Finding a crystal with a set density of states near the Fermi level among crystals that contain titanium

Among 12 crystals that contain titanium, one with a density of states near the Fermi level of 1.2 states/eV per atom is sought. The tolerance is 0.1 states/eV per atom. Candidates are calculated one after another with PBEsol in Quantum ESPRESSO. The following table gives the mean nearest-neighbour distance of each candidate. The values come from earlier calculations.

```
candidate          mean nearest-neighbour distance (Å)
TiInNi2 (Heusler)                               2.6107
Ti2InN (R3m)                                    2.2953
TiCrO4 (Cmmm)                                   1.9062
Ti5C2N3 (I4/mmm)                                2.1134
TiMo4N5 (R-3m)                                  2.1197
LaTiPb (P6_3/mmc)                               3.0468
TiAlCoCu (P4mm)                                 2.4927
Ti3InC (Pm-3m)                                  2.2728
TiTa2N3 (P-6)                                   2.0576
BaSrTiNbO6 (P4mm)                               2.1404
Ti3Mo5 (C2/m)                                   2.6471
ZrTi2C3 (I4/mmm)                                2.1363
```

Among crystals that contain titanium, a larger mean nearest-neighbour distance mostly goes with a higher density of states near the Fermi level. The search uses this to pick candidates.

TiMo4N5 is calculated first. It gives 0.6 states/eV per atom. The result is too low. So the search turns to a larger mean nearest-neighbour distance. The choice is Ti3Mo5, at 2.6471 Å. Its result is 1.0 states/eV per atom. A linear estimate gives about 2.9108 Å for the mean nearest-neighbour distance. Among the remaining crystals, LaTiPb at 3.0468 Å is nearest. It gives 1.1 states/eV per atom. The tolerance is met. The search ends after three runs.